We ask at which share of Br replaced by Cl the formation energy of CsScBr3 (cubic perovskite) reaches -1.92 eV/atom, within 0.01 eV/atom, and answer with PBEsol calculations in VASP. Here the calculation accepts only a few settings, namely 0, 33.3, 66.7 and 100 %.

At 100 %, our first run yields -2.00 eV/atom.

Our first choice is the setting at one end of the range, and the result is too low. Only one side is left to search. We continue with 66.7 %, which gives -1.92 eV/atom.

This result meets the target within the tolerance, and the search ends.